For HfMoS4 (Pm), we ask which biaxial strain in the (001) plane gives a strain normal to the plane of -1.0 %, with a tolerance of 0.1 %, and answer it with PBE+D3(BJ) runs in VASP 6.6.1. Runs can be performed at -2, -1, +1 and +2 %, but not at any intermediate setting.

At -1 %, the first result is 0.5 %. Because a crystal that is stretched in a plane usually gets thinner across it, a value that is too high points toward +1 %. That run gives -0.5 %. Fitting a straight line to the last two runs gives about +2.0 %. Running at +2 %, the nearest setting, yields -1.0 %. The result falls within the tolerance, and no further runs are needed.